Strain along [001] under uniaxial stress as a route to a target volume per atom in InN (rock salt)

Which strain along [001] under uniaxial stress gives InN (rock salt) a volume per atom of 12.976 Å³, within 0.008 Å³, is determined here by calculations with PBE in VASP. Runs could be performed at -1.6, -0.8, 0, +0.8 and +1.6 % and at no other settings.

At 0 %, the first run yields 13.047 Å³. Here the value was too high, and stretching a crystal usually gives it more volume. The next setting chosen on that basis was -0.8 %, giving 13.009 Å³. By a linear estimate from the last two runs, the target lies at about -1.49 %. At -1.6 %, the nearest setting available, the value is 12.974 Å³. Since this is within the tolerance of the target value, the search was complete after three runs.